# Reaching a chosen formation energy in ZrV2 (cubic Laves) by adjusting share of V replaced by Zn

Our aim is to tune the share of V replaced by Zn until the formation energy of ZrV2 (cubic Laves) equals -0.273 eV/atom within 0.020 eV/atom, with every step computed using PBE in GPAW. The calculations, however, can only be carried out at 0, 25, 50, 75 and 100 %, and at no other settings.

The search opens with a run at 25 %, and the result is -0.033 eV/atom. So far the value is above the target. To learn which way to go, we make a second run at 50 %, and it returns -0.104 eV/atom.

That step was in the right direction but too small, and a run further along at 75 % yields -0.173 eV/atom. Moving further in the same direction, to 100 %, follows from the last step having come up short. The result there is -0.285 eV/atom. That is within the tolerance around the target of -0.273 eV/atom, which brings the search to an end.